### Picking a crystal by its mean nearest-neighbour distance among crystals that contain titanium

The task: find, among 11 crystals that contain titanium, a crystal whose mean nearest-neighbour distance is 1.9904 Å within 0.0200 Å. We run MACE-MPA-0 in MACE, one candidate at a time. We already have the mean atomic mass of each candidate, shown below.

\begin{tabular}{lr}
\hline
candidate & mean atomic mass (u) \\
\hline
ZrTi2Pb3O9 (P-3m1) & 64 \\
Ti4Ni4Si3Ge (Pm) & 49 \\
Ti3NbC4 (R-3m) & 36 \\
SrTi2SnO6 (P4/mmm) & 40 \\
Ti5Pd3Si8 (Pm) & 49 \\
Ti3CN2 (P2\_1/m) & 31 \\
TiWGe (P-62m) & 101 \\
Ti2W3SiC6 (P-62m) & 62 \\
TiGe3O8 (Cmmm) & 33 \\
SrTiAl2O6 (I-42m) & 29 \\
Ti2AlAuO6 (Pmm2) & 42 \\
\hline
\end{tabular}

Earlier results for crystals that contain titanium show that those with a higher mean atomic mass mostly have a larger mean nearest-neighbour distance. We use this to choose the next candidate.

We start with Ti3CN2: 2.1119 Å. That is too high, so the next pick has a lower mean atomic mass: SrTiAl2O6, at 29 u. It gives 1.9764 Å. So this crystal is the one we were looking for.